For RbBr (rock salt), the pressure that brings the lattice parameter a to 6.794 Å within 0.020 Å was sought through calculations with r2SCAN in VASP. The settings available for the runs are limited to 0, 1, 2, 3 and 4 GPa.

The first run, at 0 GPa, gave 6.926 Å.

Because pressure usually shortens the lattice parameters, a value that is too high indicates on which side the next setting should lie. Accordingly, 1 GPa was tried, with a result of 6.788 Å. This lies within the tolerance, and the search was ended after two runs.